For ZrSnPb2O6 (Amm2), we look for the biaxial strain in the (001) plane at which the volume per atom equals 14.626 Å³ within 0.010 Å³. Each run uses MACE-MPA-0 in MACE. Our calculations admit no settings other than -2, -1, 0, +1 and +2 %.

At 0 %, the starting point, the calculation yields 14.743 Å³. The value so far is too high. Since stretching a crystal usually gives it more volume, the next run moves to -2 %, which gives 14.597 Å³. Since the target falls between the values at -2 % and 0 %, the next run goes to -1 %, which lies between them. We obtain 14.628 Å³. This lies within the tolerance, and the search ends after three runs. An interpolation between the runs puts the exact value of 14.626 Å³ near -1.06 %.